Pressure as a control on the volume per atom of TiN (rock salt)

Which pressure gives TiN (rock salt) a volume per atom of 8.956 Å³, within 0.020 Å³? We answer this with PBEsol calculations in VASP 6.6.1. The answer has to come from a fixed set of settings, because runs are possible only at 0, 3, 6, 9 and 12 GPa.

At 0 GPa, our first run yields 9.303 Å³.

The value so far is too high. Since pressure lowers the volume per atom, we move to 6 GPa, which gives 9.126 Å³.

A linear estimate from the last two runs points to about 11.8 GPa. We run at 12 GPa, the closest setting we have, and get 8.964 Å³.

We are now within the tolerance, so no further run is needed. The search takes three runs in total.